The aim is to identify the thickness of a film with (001) faces for which Pt2Ir (Immm) exhibits a surface energy of 1.898 J/m² within 0.007 J/m². The calculations employ PBE as implemented in Quantum ESPRESSO. In the present work, only the settings 4.2, 8.3, 12.5 and 16.7 Å were accessible to calculation.

We begin at 8.3 Å, which gives 1.978 J/m². The result exceeds the target. As the direction of the dependence is not yet known, a further run at 4.2 Å is performed, yielding 2.042 J/m². The result departed further from the target, so 12.5 Å, on the other side, is tried next. It returns 1.916 J/m². The last step went in the right direction but not far enough, so the next run is made further on, at 16.7 Å. It gives 1.896 J/m². This falls within the tolerance, and the search is accordingly concluded.